Crystals of space group Cm that contain arsenic screened for a given effective hole mass

Among 13 crystals of space group Cm that contain arsenic, we looked for a crystal with an effective hole mass of 0.08 mₑ, within 0.01 mₑ. Each candidate was calculated separately with PBE+D3 in CP2K. We started from the band gap of the candidates, which earlier calculations had already provided, as given below.

```
candidate       band gap (eV)
AlIn2AsP2                 0.7
AlGa6InAs6P2              0.4
Al5In3Sb4As2P2            0.4
Al7InSb4As2P2             0.7
Al5InAs2P4                1.1
AlGa3AsP3                 1.3
Al3AsP2                   1.5
Al3InSb2AsP               0.8
AlGaInAs3                 0.4
Al4SbAs2P                 0.9
Al2GaAs2P                 1.5
Al6Sb5As                  0.9
Al2InAsP2                 1.3
```

Earlier results for crystals of space group Cm that contain arsenic showed that those with a larger band gap mostly had a larger effective hole mass, and this guided the choice of candidates. The calculation for the first candidate, Al6Sb5As, gave 0.19 mₑ. That was too high, so a crystal with a smaller band gap came next: AlGa6InAs6P2, whose band gap was 0.4 eV. It gave 0.09 mₑ. This was the crystal we had been looking for, and the search ended there.